Search over strain along [110] under uniaxial stress for a target density in CaO (rock salt)

Calculations with HSE06 in the unnamed code are used to find the strain along [110] under uniaxial stress at which the density of CaO (rock salt) equals 3.396 g/cm³ to within 0.005 g/cm³. No settings other than -2.4, -1.2, 0, +1.2 and +2.4 % can be run.

At 0 %, the first calculation yields 3.372 g/cm³.

Status: the value is too low. It is known that stretching a crystal usually lowers its density. Setting -1.2 % lies on the side this indicates, and its result is 3.395 g/cm³. This agrees with the target within tolerance, which ends the search.